### Adjusting the strain along [0001] under uniaxial stress until ZrPtS4 (P3m1) has the required band gap

Which strain along [0001] under uniaxial stress puts the band gap of ZrPtS4 (P3m1) at 1.119 eV, within 0.010 eV? Calculations with GLLB-SC in GPAW settle it. Relaxation was done separately, with PBE+D3(BJ). Runs are only available at -0.8, 0, +0.8 and +1.6 %.

I started at 0 % and got 1.048 eV. Too low, but one run can't show which way to move. A second run at +0.8 %: 1.113 eV. That meets the target: +0.8 % gives 1.113 eV, against 1.119 eV, after two runs.